Calculations with PBEsol in VASP 6.6.1 are used to locate the biaxial strain in the (110) plane at which ZrHfPb2O6 (P4mm) has a density of 9.31 g/cm³, within 0.02 g/cm³. Calculations are available only at -1.6, -0.8, 0, +0.8 and +1.6 %.

The first run, at 0 %, gives 9.11 g/cm³. So far the value is too low. It is known that stretching a crystal usually lowers its density. The next run accordingly used −0.8 % and obtained 9.21 g/cm³. A straight line through the previous two results crosses the target at about −1.60 %. Taking the nearest available setting, −1.6 %, yields 9.31 g/cm³. This meets the target 9.31 g/cm³ within the tolerance, and no further run is needed.